**Fermi velocity of ZnSnBi2 (R3m) as a function of shear strain between [11-20] and [0001]**

At which shear strain between [11-20] and [0001] does the Fermi velocity of ZnSnBi2 (R3m) reach 6.07 ×10⁵ m/s, within 0.01 ×10⁵ m/s? Calculations with PBEsol in GPAW are used to find out. Runs can be done only at 0, +1.5, +3 and +4.5 %, and at no other settings.

At 0 %, the first result is 6.12 ×10⁵ m/s. Run one used an extreme setting, and its value was too high. That leaves settings on one side only, and +3 % comes next, giving 5.98 ×10⁵ m/s. Drawing a straight line through the last two results puts the target near +1.1 %. We run the nearest available setting, +1.5 %, and get 6.07 ×10⁵ m/s. Close enough to 6.07 ×10⁵ m/s, so no further runs are needed.